Among 12 crystals that contain indium, I looked for one with an effective hole mass of 2.309 mₑ within 0.090 mₑ, calculating the effective hole mass with mBJ in VASP 6.6.1 for one candidate at a time. The structures used here had been relaxed with r2SCAN in advance. From earlier calculations, I compiled the minimum direct gap of all candidates, as listed below.

| candidate | structure | minimum direct gap (eV) |
|---|---|---|
| YInCd2O5 | P6_3/mmc | 2.7 |
| In2SbP | P-4m2 | 0.4 |
| LuScIn2N4 | P2/m | 3.0 |
| ZrIn2PbO6 | R32 | 3.0 |
| ScInO3 | R32 | 5.0 |
| Rb2KInF6 | Fm-3m | 8.9 |
| Y2In3BN6 | Cm | 1.7 |
| Ga5InN6 | R3 | 2.5 |
| Ga3In4Sb4As3 | Cm | 0.4 |
| Sc3AlIn3N7 | Cm | 2.2 |
| GaInSe2 | I222 | 0.4 |
| GaIn4Sb5 | I-4 | 0.4 |

Earlier results for crystals that contain indium show that those with a larger minimum direct gap mostly have a larger effective hole mass. I used this trend to guide the choice of candidates.

1. I began with In2SbP and found an effective hole mass of 0.115 mₑ.
2. The value falls short of the target. I therefore chose a candidate with a larger minimum direct gap, namely LuScIn2N4 (3.0 eV), and obtained 0.502 mₑ.
3. With the result too low, I selected Rb2KInF6, which has a larger minimum direct gap of 8.9 eV. It yielded 3.000 mₑ.
4. Since the result is above the target, the next candidate was ScInO3, with a smaller minimum direct gap of 5.0 eV. This gave 1.711 mₑ.

After four runs, the search ends without a match. The results so far, together with the rule that guided the search, place the wanted crystal at a minimum direct gap between 5.0 eV and 8.9 eV, yet none of the untried candidates falls in that interval. The closest value I obtained was 1.711 mₑ, for ScInO3.